## Density of SiO2 (rutile) as a function of biaxial strain in the (001) plane

The biaxial strain in the (001) plane at which SiO2 (rutile) attains a density of 4.032 g/cm³, within 0.009 g/cm³, is sought through calculations with rigid-ion Morse in LAMMPS. The runs are restricted to -2, -1, 0, +1 and +2 %.

The first run, at 0 %, gives 3.981 g/cm³. The result is too low, and because stretching a crystal usually lowers its density, the correction points toward -2 %. The run there gives 4.071 g/cm³. By a straight line through the two latest runs, the target lies at about -1.1 %, so -1 % is next, giving 4.027 g/cm³. As this lies within the tolerance, no further runs are needed. The search took three runs.